The question here is which of 10 crystals that contain zinc reaches an effective electron mass of 0.305 mₑ, within 0.009 mₑ. Candidates are calculated one after the other with PBEsol, using ABINIT 10.8.3.

The following table collects the minimum direct gap of the candidates, as found in earlier calculations.

\begin{tabular}{lr}
\hline
candidate & minimum direct gap (eV) \\
\hline
ZnBeTeSe (P3m1) & 1.32 \\
HfZn2GeO6 (R3) & 3.09 \\
Zn2TeSe (Pmn2\_1) & 0.80 \\
Zn2HgSe2S (I-4m2) & 0.37 \\
ZnCdGe2O6 (R3) & 2.11 \\
InGaZnO4 (R3m) & 1.15 \\
Zn4SeS3 (Pm) & 1.75 \\
ZnCd3SeS3 (P3m1) & 0.66 \\
Zn2Al3GaO8 (R-3m) & 3.64 \\
ZnSiBi2O6 (R3) & 3.04 \\
\hline
\end{tabular}

Within crystals that contain zinc, previous results show a link between the two properties: a larger minimum direct gap mostly means a larger effective electron mass. The next candidate is chosen with this in mind.

For the first candidate, Zn4SeS3, the calculation gives 0.154 mₑ. That is below the target. The next candidate therefore has a larger minimum direct gap: HfZn2GeO6, at 3.09 eV, which gives 0.309 mₑ. This crystal fits the search, and no further candidates are needed.